**Finding the pressure at which ThFe2 (cubic Laves) reaches a target maximum atomic spin moment**

For ThFe2 (cubic Laves), the pressure is sought at which the maximum atomic spin moment comes to 2.38 μB, with a tolerance of 0.01 μB. Each run is an r2SCAN calculation in the unnamed code. Calculations are available only at 0, 3, 6, 9 and 12 GPa.

The first run, at 0 GPa, gives 2.54 μB.

A value that is too high at the extreme setting of the range leaves only one direction open. The search continued with 3 GPa and obtained 2.45 μB.

A straight line through the previous two results crosses the target at about 5.3 GPa. Taking the nearest available setting, 6 GPa, yields 2.38 μB.

This lies within the tolerance, and the search ends after three runs.

The table below lists all runs described above in the order in which they were carried out.

```
pressure (GPa)  max. spin moment of an atom (μB)
0                                           2.54
3                                           2.45
6                                           2.38
```